We seek the pressure at which GeS (rock salt) has a density of 5.5 g/cm³, to within 0.1 g/cm³. The density is calculated with LDA using CP2K 2026.2. Consider only 0, 5, 10 and 15 GPa, since runs at any other setting are not possible here.

The first run, at 0 GPa, gives 4.7 g/cm³. The value so far is too low. Since pressure raises the density, the next setting is 10 GPa. It gives 5.2 g/cm³. From the last two runs, a linear estimate gives 16.0 GPa. The run at the nearest setting, 15 GPa, yields 5.5 g/cm³. The tolerance is satisfied, and the search is complete.